## Search over biaxial strain in its plane for the ionisation energy of PtSn2Se2S4 (single layer)

For PtSn2Se2S4 (single layer), the biaxial strain in its plane is sought at which the ionisation energy equals 6.66 eV to within 0.01 eV. The runs are done with HSE06@PBE in GPAW 26.7.0. The crystal structures were relaxed beforehand with PBE. The available settings are limited to -1.6, -0.8, 0, +0.8 and +1.6 %.

Starting at 0 % gives a value of 6.78 eV. This is too high, and one run does not show which way to go. A second run at +1.6 % gives 6.89 eV. A linear estimate points to roughly -1.75 %, so the next run is at the nearest setting, -1.6 %. It gives 6.66 eV. This is within the tolerance. The search ends after three runs.